The question is which of 12 crystals of space group I4mm has an effective hole mass of 2.17 mₑ, within 0.05 mₑ. We calculate the effective hole mass one candidate at a time, with PBE in VASP 6.6.1.

Before choosing, we list the band gap of each candidate, which earlier calculations have already provided.

```
candidate   band gap (eV)
CaTi2PbO6             2.1
Ca4SbPO               1.2
ZrTiGe2O6             1.7
La3BiCl4O4            4.0
CaYGaO4               3.8
Sr2CaZr2O7            3.1
ZnPb4Se4S             0.4
YScAlN3               0.4
Sr2CaHf2O7            3.6
YBiTeO2               0.8
MgPb4Se4S             0.7
Sr2CaTi2O7            1.8
```

For crystals of space group I4mm, earlier results suggest that where the band gap is larger, the effective hole mass is mostly larger as well. That points us toward the next candidate.

1. First we calculate CaTi2PbO6 and obtain 0.81 mₑ.
2. We are below the target, so we move to a larger band gap and take La3BiCl4O4 (4.0 eV). The result is 2.20 mₑ.

That matches the target of 2.17 mₑ, so this crystal is the one sought.